## Selecting from crystals of the CsCl type by maximum zone-centre phonon frequency without LO shift

The maximum zone-centre phonon frequency without LO shift is to be 149.03 cm⁻¹, within 8.00 cm⁻¹, for one of 13 crystals of the CsCl type. Candidates are calculated singly with MACE-MPA-0, using MACE 0.3.16. The table gives the known mean atomic mass of each candidate.

| candidate | mean atomic mass (u) |
|---|---|
| NbCo | 76 |
| MgMn | 40 |
| MnRh | 79 |
| HfRu | 140 |
| MnSi | 42 |
| AlRu | 64 |
| NiGe | 66 |
| CuPd | 85 |
| MgTa | 103 |
| TaCo | 120 |
| ZrPt | 143 |
| AuW | 190 |
| CaCd | 76 |

In earlier results for crystals of the CsCl type, the mean atomic mass and maximum zone-centre phonon frequency without LO shift mostly move in opposite directions, a higher mean atomic mass going with a lower maximum zone-centre phonon frequency without LO shift. This shapes the choice. Starting with NbCo, the calculated maximum zone-centre phonon frequency without LO shift is 128.35 cm⁻¹. Below target, so the next candidate has a lower mean atomic mass. This is AlRu, at 64 u, giving 287.13 cm⁻¹. The value is too high. Moving to a higher mean atomic mass, NiGe (66 u) gives 143.43 cm⁻¹. That is close enough to the target, so this crystal is the answer.